A target band gap among crystals of space group Cm

The target is a band gap of 3.1 eV, with a tolerance of 0.1 eV. There are 12 crystals of space group Cm to choose from. Each band gap comes from an r2SCAN calculation in VASP. The crystal structures were relaxed with PBE before these calculations.

For every candidate, the mean atomic mass is already available. The list follows.

| candidate | mean atomic mass (u) |
|---|---|
| Si2Ge2SnC | 55.4 |
| YAl2In2N5 | 44.3 |
| Cd3Se2S | 87.9 |
| AlGa3S6 | 42.9 |
| Si4Ge2SnC3 | 41.2 |
| NbVW2 | 127.9 |
| MgZn5O6 | 37.3 |
| GeSnSb4Se8 | 93.6 |
| Mg3ZnO4 | 25.3 |
| LiSiGeN3 | 24.9 |
| TiTa2W2 | 155.5 |
| Si10GeSn | 39.3 |

For crystals of space group Cm, earlier data link mean atomic mass and band gap in opposite directions. A higher mean atomic mass mostly comes with a smaller band gap. The search follows this link.

Candidate one is Si2Ge2SnC. Its calculated band gap is 0.0 eV. This lies below the target. Next is LiSiGeN3, whose mean atomic mass is lower, at 24.9 u. Its result is 4.0 eV. The last two results, joined by a straight line, suggest a mean atomic mass of about 31.8 u. MgZn5O6 is nearest among those left, at 37.3 u. It gives 1.5 eV. A straight line through the last two results puts the target at a mean atomic mass of about 29.4 u. Of the crystals left, Mg3ZnO4 comes nearest, with 25.3 u. It gives 3.1 eV. This crystal reaches 3.1 eV within the tolerance. The search stops here.